The task is to find, among 10 crystals of space group P-3m1, one with a longitudinal speed of sound of 3.0 km/s within 0.1 km/s. Each candidate is calculated in turn with PBEsol in CP2K.

For each candidate, earlier calculations provide the mean nearest-neighbour distance:

| candidate | mean nearest-neighbour distance (Å) |
|---|---|
| Y2O3 | 2.26 |
| CdPb2S3 | 2.86 |
| ZrPb2O6 | 2.25 |
| CsLiI2 | 3.27 |
| La2O3 | 2.43 |
| La2NbCrGe6 | 2.65 |
| Hf2P2S | 2.57 |
| Lu2O3 | 2.21 |
| Bi2SbTe3 | 3.21 |
| AlIn2Sb3 | 2.96 |

To choose the next candidate, use the trend seen earlier for crystals of space group P-3m1: those with a larger mean nearest-neighbour distance mostly have a lower longitudinal speed of sound.

1. Starting with La2O3, the result is 5.2 km/s.
2. To bring the value down, Bi2SbTe3 is taken next, since its mean nearest-neighbour distance is larger (3.21 Å). The result is 3.0 km/s.

This is the crystal that was looked for, so the search ends here.